At what strain along [110] under uniaxial stress does TiCdCu2Te4 (I-42m) reach a uniaxial stress of 0.194 GPa, to within 0.040 GPa? To find out, we run PET-MAD-S 1.6 calculations in UPET at several settings. Calculations are possible at -1, -0.5, +0.5 and +1 %, and at no other settings.

Our first setting is +1 %, which gives 0.369 GPa.

The current result is too high. It is known that more stretching needs more tensile stress, so the search continues with +0.5 %. This gives 0.175 GPa. This meets the target within the tolerance. The search took two runs in total.